Finding the biaxial strain in the (001) plane that gives Ba2SrTi3O9 (Pm) a target density

At which biaxial strain in the (001) plane does the density of Ba2SrTi3O9 (Pm) reach 5.850 g/cm³, within 0.010 g/cm³? Calculations with PBEsol in GPAW answer this. Only the settings -2.4, -1.2, 0, +1.2 and +2.4 % are available for the runs, so the answer has to be one of these.

Starting at +1.2 %, we obtain 5.711 g/cm³. It is known that stretching a crystal usually lowers its density. Since the value so far is too low, this points the search toward -1.2 %, and that setting gives 5.819 g/cm³. From a straight line through the two latest points, the target should be near -1.9 %. At -2.4 %, the nearest possible setting, we get 5.850 g/cm³. This is within the tolerance of the target, so the search ends here.